## Minimum direct gap of Zr3HfO8 (P-4m2) as a function of biaxial strain in the (001) plane, and where it meets the target

We want to know at which biaxial strain in the (001) plane the minimum direct gap of Zr3HfO8 (P-4m2) comes to 3.76 eV, give or take 0.02 eV. The calculations were done with PBEsol in VASP. I should say that runs are possible at -2, -1, 0, +1 and +2 % and at nothing in between.

The first setting tried was 0 %, and it gave 4.09 eV. That is too high, and from one run alone it isn't clear which way to go, so the second run was at -2 %. It gave 4.24 eV. Since the last step took the result further from the target, the next run was at +2 %, in the opposite direction. It gave 3.75 eV. This result is close enough to 3.76 eV, so no further runs are needed. The search took three runs in total. Interpolating between the runs, exactly 3.76 eV would be reached at about +1.94 %.